### Which biaxial strain in the (001) plane gives SiGeO4 (I4_1md) the minimum direct gap I want

I wanted the biaxial strain in the (001) plane at which SiGeO4 (I4_1md) has a minimum direct gap of 3.19 eV, to within 0.03 eV. To find it, I ran PBEsol in the unnamed plane-wave code. The only settings available for runs are -3, -1.5, 0, +1.5 and +3 %.

The first run, at 0 %, gives 3.02 eV.
Since the result is too low and I could not yet tell which way to move, I tried -1.5 %: 3.20 eV.
That is close enough to 3.19 eV, so I ended the search here.
An interpolation between the runs puts exactly 3.19 eV at about -1.42 %.